This section shows how the biaxial strain in the (100) plane needed for an effective electron mass of 2.435 mₑ in RuO4 (C2/c) can be found by calculation. We accept a deviation of 0.006 mₑ and use rev-vdW-DF2 in VASP 6.6.1. The available settings are limited to -3, -2, -1 and 0 %, and the answer must be sought among these.

We begin at 0 % and obtain 2.446 mₑ. Since the first run sat at the edge of the available settings and its value was too high, the remaining settings all lie on one side. Of these, -1 % is tried next and gives 2.418 mₑ. At this stage we have tried the neighbouring settings -1 % and 0 %. The target of 2.435 mₑ lies between their results, but neither falls within the tolerance, so the search stops here. The nearest result belongs to 0 % and equals 2.446 mₑ. A linear estimate places the target at roughly -0.4 %.